### Finding a target effective hole mass among crystals of three elements

Finding which of the 11 crystals of three elements has an effective hole mass of 0.48 mₑ, within 0.04 mₑ, meant calculating the candidates one after the other, which I did with r2SCAN in VASP.

For each candidate, the minimum direct gap is known from earlier calculations. Here they are:

| candidate | structure | minimum direct gap (eV) |
|---|---|---|
| In8As5P3 | Amm2 | 0.396 |
| Zr3TiO8 | P4/mmm | 1.923 |
| ZrIrSb | half-Heusler | 2.055 |
| Ge2PbC3 | P3m1 | 0.859 |
| Be4TeSe3 | P-43m | 2.492 |
| CsSnBr3 | Pnma | 2.934 |
| HfPdSi | half-Heusler | 1.771 |
| YIn4N5 | I4/m | 1.230 |
| LuAgSe2 | P2_12_12_1 | 1.599 |
| Li7VO6 | R3 | 2.152 |
| AlGa4As5 | I-4 | 1.282 |

For crystals of three elements, earlier results show the minimum direct gap and effective hole mass mostly rise together: where the minimum direct gap is larger, the effective hole mass is mostly larger as well. That guided the choice.

The search began with AlGa4As5, at 0.15 mₑ.

Being too low, the result pointed to a crystal with a larger minimum direct gap. That was Zr3TiO8, at 1.923 eV, with a result of 0.64 mₑ.

A straight line through the last two results puts the target at a minimum direct gap of about 1.714 eV. Of the crystals left, HfPdSi comes nearest, at 1.771 eV, and it gave 0.47 mₑ.

That matches 0.48 mₑ, so this crystal is the one the search was after.